The aim is a crystal among 8 crystals of space group P4/mmm that contain hydrogen whose maximum zone-centre phonon frequency without LO shift is 651 cm⁻¹, within 10 cm⁻¹. The maximum zone-centre phonon frequency without LO shift is obtained with PET-OMat-S+D3(BJ) in UPET 0.3.1 for one candidate after another.

Below, each candidate is listed with its known mean atomic mass.

```
candidate  mean atomic mass (u)
Na5PH2                       18
K5PH2                        29
Cs3HI2                      109
Rb5PH2                       58
Rb3HI2                       85
K3HI2                        62
Li5PH2                        8
Na3HI2                       54
```

Earlier data on crystals of space group P4/mmm that contain hydrogen show that the maximum zone-centre phonon frequency without LO shift is mostly lower where the mean atomic mass is higher. This holds for crystals of space group P4/mmm that contain hydrogen and directs the search.

A first calculation for Li5PH2 yields 928 cm⁻¹. This is too high, so a crystal with a higher mean atomic mass is next: Rb5PH2, at 58 u. It gives 652 cm⁻¹. The crystal matches the target of 651 cm⁻¹. The search ends after two runs.